### Finding the biaxial strain in the (0001) plane that gives GeO2 (P3_221) a chosen band gap

At which biaxial strain in the (0001) plane does the band gap of GeO2 (P3_221) reach 3.89 eV, within 0.01 eV? Calculations with r2SCAN+D3(BJ) in GPAW 26.7.0 answer this. Before these calculations, the structures were relaxed with PBE. The choice is limited to -1.2, 0, +1.2 and +2.4 %, since these are the only settings at which runs can be made.

The result of the first run, at 0 %, is 3.85 eV. The value is too low, but one run alone does not show the direction. A run at +1.2 % follows and gives 3.81 eV.

Following a straight line through the last two runs, the target lies near −1.2 %. The next run uses −1.2 %, the nearest setting, and gives 3.89 eV. This meets the target of 3.89 eV within the tolerance, and no further runs are needed.